How to screen crystals with the half-Heusler structure for a target shear modulus

Using PBE in CP2K, we will calculate the shear modulus of 13 crystals with the half-Heusler structure one by one until we find one at 88.7 GPa, allowing a deviation of 3.0 GPa.

Before we start, let's look at the formation energy of each candidate, as found in earlier calculations.

| candidate | formation energy (eV/atom) |
|---|---|
| HfNiGe | -0.7429 |
| AlGaAu | -0.3483 |
| GaAgSi | 0.1779 |
| VNiSi | -0.3326 |
| TiCoAs | -0.8048 |
| MgCuSb | -0.2038 |
| GaCuSi | 0.1178 |
| TiNiGe | -0.6765 |
| TiNiSi | -0.7602 |
| TiNiSn | -0.4778 |
| SrCuSb | -0.5223 |
| CoNiSi | -0.0194 |
| HfNiSi | -0.8188 |

Earlier results for crystals with the half-Heusler structure show that those with a higher formation energy mostly have a lower shear modulus. We can use this to guide the choice.

First on the list is MgCuSb, which gives a shear modulus of 16.9 GPa. Because the result is too low, we choose TiCoAs, whose formation energy of -0.8048 eV/atom is lower. Its result is 88.1 GPa. This crystal matches the target, which ends the search after two runs.